# The pressure at which SiO2 (P3_221) reaches a target band gap

This section describes how I searched for the pressure at which the band gap of SiO2 (P3_221) equals 6.392 eV within 0.040 eV, with calculations at the optB88-vdW level in VASP. The structures used here are those obtained from an earlier relaxation with PBEsol. Only 0, 4, 8 and 16 GPa can be used as settings.

I started at 0 GPa, which gives 5.830 eV. The value from the first run, taken at an end of the range, was too low. The settings left to try all lie on the same side of it. Of these, 8 GPa is next, with a result of 6.410 eV. This is within the tolerance of the target, so I stopped the search here.